**Screening crystals that contain zirconium by density**

One at a time, 11 crystals that contain zirconium are calculated with r2SCAN in VASP until one has a density of 7.54 g/cm³, within 0.20 g/cm³.

The table lists the mean atomic mass of each candidate, which is already known.

```json
[
  {"candidate": "ZrS2", "structure": "CdI2 type", "mean atomic mass (u)": 51.78},
  {"candidate": "ZrSb3", "structure": "Cu3Au type", "mean atomic mass (u)": 114.13},
  {"candidate": "Sc4ZrF2", "structure": "P-3m1", "mean atomic mass (u)": 44.15},
  {"candidate": "ZrO2", "structure": "fluorite", "mean atomic mass (u)": 41.07},
  {"candidate": "ZrB2", "structure": "Fmmm", "mean atomic mass (u)": 37.61},
  {"candidate": "ZrH", "structure": "zinc blende", "mean atomic mass (u)": 46.12},
  {"candidate": "ZrB3", "structure": "I4/mmm", "mean atomic mass (u)": 30.91},
  {"candidate": "Zr2B", "structure": "Pnnm", "mean atomic mass (u)": 64.42},
  {"candidate": "ZrH2", "structure": "fluorite", "mean atomic mass (u)": 31.08},
  {"candidate": "Zr3Si2", "structure": "P4/mbm", "mean atomic mass (u)": 65.97},
  {"candidate": "ZrVOs3", "structure": "cubic perovskite", "mean atomic mass (u)": 142.57}
]
```

Among crystals that contain zirconium, a higher mean atomic mass has mostly gone with a higher density in earlier results. The search uses this as a guide, within crystals that contain zirconium.

Zr2B is calculated first and gives 5.74 g/cm³.

That is too low, so next comes a crystal with a higher mean atomic mass: Zr3Si2, at 65.97 u. It gives 5.85 g/cm³.

Too low. The next candidate should have a higher mean atomic mass, so ZrSb3 (114.13 u) is tried. It gives 7.54 g/cm³.

This is the crystal in question, and the search ends.